The target is an in-plane stress of 6.7 GPa for VN (NiAs type), to within 0.7 GPa. The setting varied is biaxial strain in the (0001) plane, and each run uses PBE in CP2K. Runs exist for -1, -0.5, +0.5 and +1 % only.

At −0.5 %, the starting point, the result is −3.6 GPa. It is known that more stretching needs more tensile stress. With the current value too low, the next run uses +0.5 % and yields 3.5 GPa. The last two runs, joined by a straight line, point to roughly +0.95 %. +1 % is the closest setting available and yields 6.8 GPa. The search is complete after three runs, since the result lies within the tolerance.